# How we set the band gap of RbNaO (P4/nmm) by changing the pressure

We used SIESTA with WC to work out which pressure gave RbNaO (P4/nmm) a band gap of 1.121 eV, allowing 0.040 eV either way. Only the settings 0, 1.5, 3 and 6 GPa are admissible for the calculations.

We opened with a run at 0 GPa. It returned 0.877 eV. That first run, at the outermost setting, gave a value that was too low. Nothing lay past it, so we went the other way to 3 GPa, and the result was 1.299 eV. From the last two runs, a linear estimate gave about 1.7 GPa. We could not run exactly there, so we took 1.5 GPa and got 1.105 eV. The run at 1.5 GPa gave 1.105 eV, which met the target of 1.121 eV. In all we had made three runs.